## Identifying a crystal with a given bulk modulus among crystals of space group P4/nmm

Objective: one of 11 crystals of space group P4/nmm with a bulk modulus of 81.8 GPa, to within 5.0 GPa. Method: PET-OMat-S in UPET 0.3.1, one candidate per run.

For each candidate, the mean nearest-neighbour distance is available from earlier calculations and is given in the table below.

| candidate | mean nearest-neighbour distance (Å) |
|---|---|
| Ag2AuPdSn2 | 2.80 |
| TiCuW | 2.64 |
| ThPt2Ge2 | 2.66 |
| Ta4Co2WMo | 2.73 |
| HfTiSi | 2.70 |
| HfBrCl | 2.79 |
| HfMnP | 2.48 |
| MnZnGe | 2.53 |
| NaPbSb | 3.20 |
| CoPt | 2.55 |
| TaNi | 2.59 |

Earlier results for crystals of space group P4/nmm show that a larger mean nearest-neighbour distance mostly accompanies a lower bulk modulus. This trend guides the choice of candidates.

Starting with Ta4Co2WMo, the bulk modulus is 203.0 GPa.

Since the result is too high, the next candidate has a larger mean nearest-neighbour distance. NaPbSb, with 3.20 Å, gives 21.3 GPa.

The value falls short of the target. Ag2AuPdSn2, whose mean nearest-neighbour distance is smaller at 2.80 Å, is calculated next. It gives 81.0 GPa.

This crystal is therefore identified as the one sought, and no further candidates are examined.